The task is to find, among 8 sheets that contain zirconium, one with a work function of 5.8 eV within 0.1 eV. Candidates are calculated one by one with r2SCAN+D3(BJ) in the unnamed code. The mean nearest-neighbour distance of each candidate is known from earlier calculations and is listed below.

| candidate | form | mean nearest-neighbour distance (Å) |
|---|---|---|
| ZrTaSn2Se8 | 2 layers | 2.638 |
| ZrHfTe2Se2 | single layer | 2.745 |
| Zr3TiTe8 | 3 layers | 2.843 |
| ZrHf2Nb2S10 | single layer | 2.506 |
| ZrHfV2Se8 | single layer | 2.565 |
| ZrTe5 | 3 layers | 2.887 |
| Zr2Te3Se | 2 layers | 2.814 |
| Zr2TiTe6 | single layer | 2.837 |

For sheets that contain zirconium, earlier results link a larger mean nearest-neighbour distance to a smaller work function in most cases. The choice of the next candidate follows this trend. The first candidate is ZrTe5, with a work function of 4.4 eV. This is too low, so the next candidate has a smaller mean nearest-neighbour distance: ZrHf2Nb2S10, at 2.506 Å. It gives 5.8 eV. This crystal meets the target of 5.8 eV within the tolerance and is the one that was looked for.